The question addressed is which of 11 crystals that contain zirconium has a mean nearest-neighbour distance of 2.62 Å, within 0.03 Å. The mean nearest-neighbour distance is calculated one candidate at a time with PBEsol in VASP. The mean atomic mass of each candidate is already known and is listed below.

```
candidate,structure,mean atomic mass (u)
Zr3Mo2,R-3m,93
Sc3ZrB2C4,Amm2,30
Zr4Hf2B5C,P3m1,66
ZrTi3NbN5,I4mm,40
ZrPbO4,I4_1/amd,60
Zr6HfVN8,P2/m,56
ZrPtP2,P4/nmm,87
Zr3HfC4,P4/mmm,63
ZrTiGe2O8,C222,34
ZrHfTi4N6,C2,45
BaMgZrHfO6,Pmmm,53
```

Earlier results for crystals that contain zirconium show that those with a higher mean atomic mass mostly have a larger mean nearest-neighbour distance. This trend is used to guide the choice of candidates. A first calculation was made for Zr3HfC4, giving 2.32 Å. The value is too low. The search moves to a higher mean atomic mass. For ZrPtP2, with 87 u, the result is 2.61 Å. The target of 2.62 Å is met by this crystal, so the search is ended here.